## Choice of pressure for a target volume per atom in Cs2SnCl6 (Fm-3m)

Task: find the pressure that brings the volume per atom of Cs2SnCl6 (Fm-3m) to 28.5 Å³ (tolerance 0.2 Å³). Method: r2SCAN, program: the unnamed code. The set of settings for which results can be obtained is limited to 0, 0.5, 1 and 2 GPa.

At 1 GPa, the first run yields 29.9 Å³. The last result is too high, and pressure lowers the volume per atom. Accordingly, 2 GPa is tried next. It yields 28.5 Å³. The deviation from the target 28.5 Å³ is within the tolerance. The search ends here.